Which share of Ga replaced by Sc gives ZnGa2O4 (spinel) a longitudinal speed of sound of 7.8 km/s within 0.1 km/s? Runs with MACE-MPA-0+D3(BJ) in MACE answer this. Runs are possible only at 25, 50, 75 and 100 %.

The first run, at 50 %, gives 7.2 km/s.
The result is too low, but a single run does not give the direction. At 100 %: 7.8 km/s.
The search is complete after two runs, as this result lies within tolerance.